This search finds the strain along [11-20] under uniaxial stress that gives BN (P6_3/mmc) a volume per atom of 8.545 Å³, within 0.020 Å³. Each run is an LDA calculation in SIESTA. The accessible settings are limited to -2, -1, 0, +1 and +2 %.

A first calculation at +1 % returns 8.780 Å³. It is known that stretching a crystal usually gives it more volume. The value so far is too high, so the search continues with 0 %, which yields 8.694 Å³. Drawing a straight line through the last two points puts the target near -1.7 %. At -2 %, the nearest available setting, the value is 8.534 Å³. The value falls within the tolerance, and no further runs are needed.